**Finding a crystal with a target mean nearest-neighbour distance among crystals of space group P3m1**

The aim was to find, among 12 crystals of space group P3m1, a crystal whose mean nearest-neighbour distance is 2.2107 Å to within 0.0300 Å. Each candidate was calculated separately using MACE-MPA-0 in MACE. The mean atomic mass of each candidate is already known and is listed below.

```
candidate     mean atomic mass (u)
Si7Ge                        33.65
Nb4MoCN4                     53.56
NiAuSnBi                    145.84
Mg4SiSn3N8                   37.09
Si3Sn2Pb3                   117.91
AlGaCO                       31.18
GaSbP2                       63.36
Al4Ni3Cu3Ag2                 57.53
Al2GaPt2                    102.77
CoNiPd                       74.68
CrFeCN                       33.46
InB2PN2                      32.57
```

For crystals of space group P3m1, previous results indicate that the mean atomic mass and the mean nearest-neighbour distance tend to rise together: where the mean atomic mass is higher, the mean nearest-neighbour distance is mostly larger as well. This informs the order of candidates.

The calculation for InB2PN2, the first candidate, gives 1.6595 Å. Since the result is below the target, I chose a crystal with a higher mean atomic mass, namely Al2GaPt2 (102.77 u), which gave 2.5311 Å. A linear estimate from the last two results points to a mean atomic mass near 76.96 u. The closest remaining candidate is CoNiPd, at 74.68 u, which gives 2.5133 Å. Since the result is above the target, I chose a crystal with a lower mean atomic mass, namely Mg4SiSn3N8 (37.09 u), which gave 1.9560 Å. A linear estimate from the last two points places the target near a mean atomic mass of 54.27 u. The closest remaining candidate is Nb4MoCN4, at 53.56 u, which yielded 2.2132 Å. This crystal is therefore the one that was sought.